We search 10 crystals of space group Fm-3m for a band gap of 2.71 eV, within 0.10 eV, using HSE06@PBE calculations in GPAW, one candidate after another. Before these calculations, the structures had been relaxed with another method, PBE.

Each candidate's mean atomic mass is given below. It does not need to be calculated:

```
candidate   mean atomic mass (u)
K2TeBr6                     76.1
K2TaSbO6                    47.7
Cs2AgAsCl6                  66.1
Na2TaNbO6                   41.6
K2PtCl6                     54.0
Rb2SnI6                    116.8
SrSn2PbO6                   62.8
K2SiF6                      24.5
NaLaSn2O6                   49.5
K2PtI6                     115.0
```

For crystals of space group Fm-3m, the mean atomic mass and the band gap mostly move in opposite directions in earlier results, with a higher mean atomic mass going with a smaller band gap. The choice below follows this.

The first candidate is Na2TaNbO6, with a band gap of 3.75 eV. Too high. A higher mean atomic mass is needed, so K2PtCl6 (54.0 u) is next, giving 3.18 eV. Next, a linear estimate from the last two results gives a mean atomic mass of about 64.2 u, so SrSn2PbO6 (62.8 u) is calculated. It gives 2.75 eV. The search among the candidates therefore ends with this crystal, whose result lies within the tolerance.